Crystals of space group Pm: locating a crystal with a chosen shear modulus

We look among 13 crystals of space group Pm for one with a shear modulus of 19.24 GPa, within 3.00 GPa. The shear modulus is calculated for one candidate at a time, with PET-OMAD-S in UPET. Earlier calculations give the volume per atom of each candidate:

```
candidate,volume per atom (Å³)
Sc2V2AlGaAs2,16.18
Al7InSb3As2P3,24.63
ZrTiMo2Si4,14.72
Li6WSiO8,10.52
Al2In2Sb3As,29.99
Al3Ga3In2N8,12.00
Si7SnC8,10.99
Mg2Zn2Te3S,27.92
ZnAl2SnN4,11.92
Cd3Pd3P2,17.27
ScVSiGe,15.55
ZnIn2SnN4,14.52
PdPt3Si2Ge2,15.45
```

Earlier results for crystals of space group Pm show that a larger volume per atom mostly goes with a lower shear modulus. This guides the choice.

First, Li6WSiO8: the shear modulus is 36.95 GPa. Since the value is too high, we try ZnIn2SnN4. Its volume per atom of 14.52 Å³ is larger. The result is 55.04 GPa. Against expectation, ZnIn2SnN4 moved the result away from the target. Volume per atom is only part of the picture. The search continues. Since the value is too high, we try Cd3Pd3P2. Its volume per atom of 17.27 Å³ is larger. The result is 23.37 GPa. Too high, so a crystal with a larger volume per atom is tried: Al7InSb3As2P3, at 24.63 Å³, which gives 31.55 GPa. Al7InSb3As2P3 breaks the rule of thumb. Its result lies further from the target. Other factors besides volume per atom matter. The search continues. Since the value is too high, we try Mg2Zn2Te3S. Its volume per atom of 27.92 Å³ is larger. The result is 17.16 GPa. This is the crystal sought. In total, five runs were made.